The question in this part is which of 11 crystals that contain oxygen has a bulk modulus of 30.88 GPa, within 4.00 GPa, where the bulk modulus is calculated for one candidate at a time with SevenNet-0 in SevenNet.

Earlier calculations provide the volume per atom of all the candidates, and these values are collected in the following table.

<table>
<tr><th>candidate</th><th>volume per atom (Å³)</th></tr>
<tr><td>FeNi5O6 (C2/m)</td><td>9.6</td></tr>
<tr><td>LiTaO2 (P6_3/mmc)</td><td>9.8</td></tr>
<tr><td>TiRu2GeO8 (Immm)</td><td>10.6</td></tr>
<tr><td>Ti2MnSnO6 (R3)</td><td>12.2</td></tr>
<tr><td>AlGaAg2O4 (Pc)</td><td>13.7</td></tr>
<tr><td>YTaGe2O8 (I-4)</td><td>10.9</td></tr>
<tr><td>SnPbB2O6 (R-3)</td><td>12.5</td></tr>
<tr><td>WTeO6 (P4/mmm)</td><td>14.2</td></tr>
<tr><td>Y4BrCl3O4 (I4mm)</td><td>20.3</td></tr>
<tr><td>Mg4Zn3O7 (R-3m)</td><td>9.9</td></tr>
<tr><td>MgSiO3 (Ibam)</td><td>14.4</td></tr>
</table>

Among crystals that contain oxygen, previous results suggest that when the volume per atom is larger, the bulk modulus is mostly lower, so this relation was used to select candidates.

The first candidate is YTaGe2O8, whose bulk modulus comes out as 193.94 GPa.

Since the result is too high, I chose a crystal with a larger volume per atom next, namely Y4BrCl3O4 (20.3 Å³), and it gives 28.26 GPa.

That is within the tolerance, which identifies this crystal as the one being searched for.